Target: a defect formation energy of 1.81 eV, within 0.07 eV, among 11 carbon vacancies in crystals that contain nitrogen. Each candidate is calculated separately with PBEsol in VASP.

For each candidate, the outward shift of the neighbours from earlier calculations is as follows.

```
candidate   crystal structure                                                                 defect  mean outward shift of neighbours (Å)
HfTi3C2N2                Pmm2                             C vacancy (next to 6 Ti), cell of 31 atoms                                 0.132
ScZr2CN2                 P3m1                                            C vacancy, cell of 23 atoms                                 0.084
TaNbCN                   P3m1                             C vacancy (next to 6 Ta), cell of 31 atoms                                 0.021
Nb2CN                    Imma                              C vacancy (site 2 of 2), cell of 31 atoms                                 0.034
Hf2Ti4C3N3                 Cm                    C vacancy (next to 1 Hf and 5 Ti), cell of 35 atoms                                 0.112
TiNbCN                    R3m                                            C vacancy, cell of 27 atoms                                 0.122
ZnCdC4S4N4                I-4                                            C vacancy, cell of 27 atoms                                -0.301
HfNbCN                    R3m                                            C vacancy, cell of 27 atoms                                 0.098
Zr4CN                    Cmmm                                            C vacancy, cell of 23 atoms                                 0.033
Zr2Hf2C3N                 R3m                             C vacancy (next to 6 Hf), cell of 31 atoms                                 0.067
CaCN2                    R-3m  C vacancy, −0.5% biaxial strain in the (0001) plane, cell of 31 atoms                                -0.597
```

Among carbon vacancies in crystals that contain nitrogen, a larger outward shift of the neighbours has mostly gone with a lower defect formation energy in earlier results, so the search uses that as a guide.

Candidate 1 is the C vacancy in CaCN2, with a defect formation energy of 3.40 eV. Too high. Going to a larger outward shift of the neighbours, I picked the C vacancy in TaNbCN (0.021 Å), which gives 1.52 eV. That's too low, so next is a crystal with a smaller outward shift of the neighbours: the C vacancy in ZnCdC4S4N4, at -0.301 Å. It gives 1.86 eV. That is the one. Finished after three runs.